Screening crystals of space group Pmn2_1 for a target density of states near the Fermi level

The search covers 12 crystals of space group Pmn2_1, and ends when a candidate with a density of states near the Fermi level of 0.426 states/eV per atom, within 0.010 states/eV per atom, is found. Each PBEsol calculation is done in the unnamed code.

Previously calculated values of the volume per atom are as follows for each candidate.

| candidate | volume per atom (Å³) |
|---|---|
| NiPdGe2 | 14.54 |
| Hf2SiC | 15.43 |
| TaPtSi2 | 14.53 |
| GaNiPdAs | 14.62 |
| TiNiGe2 | 14.31 |
| HfTiN | 13.57 |
| MnCoCS | 10.58 |
| HfNiSi2 | 13.79 |
| HfTiSi2 | 15.60 |
| MnFeP2 | 11.02 |
| Si2GeC | 14.68 |
| TiIrSi2 | 13.85 |

For crystals of space group Pmn2_1, previous results suggest that the density of states near the Fermi level is mostly lower when the volume per atom is larger, and the candidates are chosen with this in mind.

Si2GeC is tried first and gives 0.133 states/eV per atom. Since this lies below the target, the next candidate is MnFeP2, with a smaller volume per atom of 11.02 Å³. It gives 0.620 states/eV per atom. Since this lies above the target, the next candidate is HfTiN, with a larger volume per atom of 13.57 Å³. It gives 0.452 states/eV per atom. A straight line through the last two results puts the target at a volume per atom of about 13.96 Å³. Of the candidates left, TiIrSi2 comes nearest (13.85 Å³), and it gives 0.517 states/eV per atom. Against expectation, the value for TiIrSi2 is further from the target, so the volume per atom is only part of the picture. As the result is too high, the search moves to a larger volume per atom, choosing GaNiPdAs (14.62 Å³). This gives 0.311 states/eV per atom. Drawing a straight line through the two latest results gives a volume per atom of about 14.19 Å³. TiNiGe2, with 14.31 Å³, is the nearest of those remaining and gives 0.421 states/eV per atom. The search ends with TiNiGe2, whose value of 0.421 states/eV per atom meets the target of 0.426 states/eV per atom. In total, six runs were made.